### Matching a target effective electron mass among crystals that contain aluminium

Which of 8 crystals that contain aluminium has an effective electron mass of 0.12 mₑ, within 0.01 mₑ? The effective electron mass is calculated with SCAN in GPAW 26.7.0, one candidate at a time. Structure relaxation was done separately, with PBE, ahead of the calculations reported here. The table below shows each candidate's minimum direct gap, as found in earlier calculations.

| candidate | minimum direct gap (eV) |
|---|---|
| AlGa2AsP2 (P3m1) | 1.46 |
| AlAgTe2 (I-42d) | 1.36 |
| AlGa2SbP2 (I-4m2) | 0.66 |
| Al2AsP (R3m) | 2.60 |
| Al3GaS6 (R3) | 2.49 |
| Ga3AlAs4 (Pm) | 0.67 |
| AlIn5P6 (P3m1) | 1.06 |
| AlGaIn2O6 (R3) | 2.56 |

Earlier results for crystals that contain aluminium show that those with a larger minimum direct gap mostly have a larger effective electron mass, which helps guide the choice.

The first candidate is AlIn5P6, with an effective electron mass of 0.08 mₑ. Too low, so the next pick has a larger minimum direct gap. That is AlAgTe2, at 1.36 eV, and it comes out at 0.12 mₑ. This crystal meets the target, so the search is done.